This page tracks a search: what share of Ge replaced by Si brings the volume per atom of GeO2 (Pbcn) to 8.065 Å³, to within 0.080 Å³? The calculations use SevenNet-0+D3(BJ) in SevenNet. We can run the calculations only at 0, 25, 50, 75 and 100 %.

The first run, at 25 %, gives 8.923 Å³.

Since the value is too high and one point gives no direction, we add a run at 0 %, which yields 9.353 Å³.

A straight line through the last two points meets the target at roughly 75 %. At 75 %, the nearest setting, we get 8.082 Å³.

That is within the tolerance, so no further runs are needed.